At which biaxial strain in the (0001) plane does the mean nearest-neighbour distance of Mg4TeSe3 (R3m) reach 2.6086 Å, within 0.0009 Å? I answer this question with PBE calculations in the unnamed plane-wave code. I can only run the calculation at the following settings: -3, -2, -1 and 0 %.

I start with a run at -1 % and obtain 2.6136 Å. My result is too high at this point. Since stretching a crystal usually moves its atoms apart, the next setting should be -3 %. It gives 2.6009 Å. Fitting a straight line through the two latest runs, I estimate -1.8 %. At -2 %, the closest setting available, the value is 2.6090 Å. That meets the tolerance, and the search is complete.